Out of 11 films with (10-10) faces, we want the one with a surface energy of 1.0 J/m², within 0.1 J/m². Candidates are calculated in turn with PET-OMat-S, using UPET 0.3.1.

Here is the mean nearest-neighbour distance of each candidate, as found in earlier calculations.

```
candidate        crystal structure    film  mean nearest-neighbour distance (Å)
Mg5In(10-10)                 P-62m  19.2 Å                                 3.12
HfNi2Sb(10-10)            P6_3/mmc   3.7 Å                                 2.45
GaN(10-10)                wurtzite   5.6 Å                                 1.86
Al3NiCu2(10-10)              P-3m1   7.1 Å                                 2.48
RhPb(10-10)                 P6/mmm  11.4 Å                                 2.78
Cr2AlC(10-10)             P6_3/mmc   7.3 Å                                 2.13
HgS(10-10)                wurtzite  10.8 Å                                 2.53
Ru(10-10)                      hcp   9.3 Å                                 2.63
CoAg(10-10)                   R-3m   6.3 Å                                 2.52
FeCo8Ni3(10-10)              P-31m   3.7 Å                                 2.35
ZrTa2C3(10-10)               P-3m1   5.5 Å                                 2.04
```

We can use what is known for films with (10-10) faces. In earlier results, those with a larger mean nearest-neighbour distance mostly had a lower surface energy, so that is how we pick.

We start with Cr2AlC(10-10): 2.7 J/m². Too high. We move to a larger mean nearest-neighbour distance and take RhPb(10-10), with 2.78 Å, which gives 0.9 J/m². That is close enough to 1.0 J/m². This crystal is the answer, and the search took two runs.